Selection of a crystal by defect formation energy from point defects in crystals that contain magnesium

A defect formation energy of 1.664 eV, to within 0.200 eV, is the aim of a search among 8 point defects in crystals that contain magnesium. Candidates are calculated one at a time with LDA in Quantum ESPRESSO 7.5. For each candidate, the maximum shift of a host atom from earlier calculations is shown in the table.

| candidate | crystal structure | defect | max. shift of a host atom (Å) |
|---|---|---|---|
| MgGa2O4 | spinel | H interstitial, cell of 29 atoms | 0.305 |
| Mg3Zn5O8 | Amm2 | O vacancy (site 5 of 5), cell of 31 atoms | 0.264 |
| MgZn3Cd2O6 | P3m1 | Cd vacancy (site 2 of 2), cell of 35 atoms | 0.207 |
| MgGaInO4 | R3m | In-on-Ga antisite, cell of 28 atoms | 0.127 |
| MgZn4CdO6 | P3m1 | Zn vacancy (site 3 of 4), cell of 35 atoms | 0.262 |
| MgGePb2N4 | I-4 | Ge vacancy, cell of 31 atoms | 0.330 |
| CaMg3O8 | R-3 | Mg vacancy, cell of 23 atoms | 0.407 |
| Mg2ZnO3 | P-3m1 | Mg-on-Zn antisite, +1.2% biaxial strain in the (0001) plane, cell of 24 atoms | 0.019 |

Earlier results for point defects in crystals that contain magnesium show that a larger maximum shift of a host atom mostly goes with a higher defect formation energy. This is used to guide the choice.

The first candidate is the Zn vacancy in MgZn4CdO6, for which a defect formation energy of 5.774 eV is obtained.

As the value is too high, the Mg-on-Zn antisite in Mg2ZnO3 is calculated next, its maximum shift of a host atom being smaller at 0.019 Å. The result is -2.995 eV.

Linear estimation from the last two results gives a maximum shift of a host atom of about 0.148 Å. The nearest remaining candidate, the In-on-Ga antisite in MgGaInO4 (0.127 Å), is calculated and gives 1.410 eV.

The last two results, joined by a straight line, suggest a maximum shift of a host atom of about 0.133 Å. Among those left, the Cd vacancy in MgZn3Cd2O6 (0.207 Å) is closest, and it gives 4.731 eV.

The search ends without a match. The maximum shift of a host atom of the wanted crystal is placed between 0.127 Å and 0.207 Å by the results so far and by the rule that guided the search. None of the candidates not yet tried lies in that range. Closest was the In-on-Ga antisite in MgGaInO4, at 1.410 eV.